This search looks among 13 crystals that contain magnesium for one whose longitudinal speed of sound equals 5.20 km/s, within 0.20 km/s. Candidates are calculated one after the other with PBEsol in Quantum ESPRESSO. The candidates are listed below together with their mean atomic mass, which does not need to be calculated.

```json
[
  {"candidate": "MgHgS2 (P-4m2)", "mean atomic mass (u)": 72},
  {"candidate": "Ba2MgSO6 (Fm-3m)", "mean atomic mass (u)": 43},
  {"candidate": "MgCdSe2 (R-3m)", "mean atomic mass (u)": 74},
  {"candidate": "BaCaMg4As4 (P2/m)", "mean atomic mass (u)": 57},
  {"candidate": "MgSiAsP (I2_12_12_1)", "mean atomic mass (u)": 40},
  {"candidate": "MgTl (CsCl type)", "mean atomic mass (u)": 114},
  {"candidate": "MgTiN2 (I-42d)", "mean atomic mass (u)": 25},
  {"candidate": "Mg2SeS (P-4m2)", "mean atomic mass (u)": 40},
  {"candidate": "MgNi2Sb (Heusler)", "mean atomic mass (u)": 66},
  {"candidate": "MgCd2TeS2 (P3m1)", "mean atomic mass (u)": 73},
  {"candidate": "Mg2RuH6 (Fm-3m)", "mean atomic mass (u)": 17},
  {"candidate": "MgO (zinc blende)", "mean atomic mass (u)": 20},
  {"candidate": "Mg3TiB8 (P6/mmm)", "mean atomic mass (u)": 17}
]
```

Earlier results for crystals that contain magnesium show that those with a higher mean atomic mass mostly have a lower longitudinal speed of sound. The next candidate is chosen with this in mind.

The first crystal to be calculated is MgHgS2, and the result is 4.00 km/s. The last result falls short of the target, so BaCaMg4As4 is calculated next, with a lower mean atomic mass of 57 u. It gives 5.03 km/s. With this result inside the tolerance, the crystal is identified, and the workflow stops after two runs.